Target: a density of 5.67 g/cm³ for GaSb (zinc blende), within 0.03 g/cm³. To get there, the pressure is changed and each run is calculated in the unnamed code with r2SCAN. The available settings are -2, -1, 0, 0.3, 0.7, 1.5, 3, 5, 7.5 and 10 GPa, and no others can be run.

Run 1, at 0 GPa, yields 5.51 g/cm³. Current value too low. As pressure raises the density, 5 GPa is the setting to try now. It gives 5.96 g/cm³. The last two runs, joined by a straight line, put the target near 1.78 GPa. Next is 1.5 GPa, the nearest available, with 5.66 g/cm³. Close enough to 5.67 g/cm³. Stopped after three runs.